The aim is to find which of 9 crystals that contain iridium has an elastic constant C44 of 145.2 GPa, to within 5.0 GPa. The elastic constant C44 is calculated for one candidate at a time with MACE-MPA-0 in MACE 0.3.16. The volume per atom of each candidate is known from earlier calculations and is listed below.

```json
[
  {"candidate": "Ir2P", "structure": "antifluorite", "volume per atom (Å³)": 14.245},
  {"candidate": "Co4IrSi10", "structure": "I4/mmm", "volume per atom (Å³)": 13.463},
  {"candidate": "GaIr3Ge2", "structure": "P6/mmm", "volume per atom (Å³)": 17.115},
  {"candidate": "Al9CuAgIr", "structure": "P4mm", "volume per atom (Å³)": 15.225},
  {"candidate": "NiIrRuSi6", "structure": "P3m1", "volume per atom (Å³)": 14.818},
  {"candidate": "TiIr3Ru3Mo", "structure": "P4mm", "volume per atom (Å³)": 14.558},
  {"candidate": "CoIrRu2", "structure": "P-6m2", "volume per atom (Å³)": 13.406},
  {"candidate": "Nb2NiIrSi2", "structure": "R-3m", "volume per atom (Å³)": 16.399},
  {"candidate": "TaIrWMo", "structure": "F-43m", "volume per atom (Å³)": 16.036}
]
```

Earlier results for crystals that contain iridium show that those with a larger volume per atom mostly have a lower elastic constant C44, and this guides the choice of candidates.

Starting with TaIrWMo gives an elastic constant C44 of 91.8 GPa. Since the result is below the target, NiIrRuSi6 is chosen next for its smaller volume per atom of 14.818 Å³. Its result is 25.5 GPa. The rule of thumb fails for NiIrRuSi6, whose result lies further from the target, so the volume per atom cannot be all that matters. The search continues from here. With the value below the target, a candidate with a smaller volume per atom is needed, and CoIrRu2 (13.406 Å³) gives 147.8 GPa. That matches the target of 145.2 GPa to within tolerance, so this crystal is the one sought, found after three runs.